The aim here is to find the uniaxial strain along z at which the volume per atom of BN (zinc blende) reaches 5.82 Å³ within 0.01 Å³, using r2SCAN calculations in the unnamed code. Runs are available at -3, -2.5, -2, -1.5, -1, -0.5 and 0 % and at no other settings, which means the setting in question can only be one of these.

The first run, at 0 %, gives 5.88 Å³. It is known that stretching a crystal usually gives it more volume. With the current value too high, this pointed the search toward −1.5 %, and the run there gave 5.79 Å³.

Drawing a straight line through the two most recent points puts the target at roughly −1.00 %, and the run at −1 %, the nearest available setting, yields 5.82 Å³. This satisfies the tolerance, and the search is complete.